Our question concerns Sr2RuSnO6 (I4/m): which strain along [001] under uniaxial stress yields a volume per atom of 13.337 Å³ within 0.006 Å³? We proceed by running SevenNet-0 calculations in SevenNet 0.13.0. Since calculations could be done at -1.6, -0.8, 0, +0.8 and +1.6 % only, the question must be answered among these values.

We begin at 0 % and obtain 13.273 Å³.
At present the result is too low. We know that stretching a crystal usually gives it more volume, and this points towards +1.6 %. That setting gives 13.333 Å³.
We have thus reached 13.337 Å³ within the tolerance, and the search finishes here.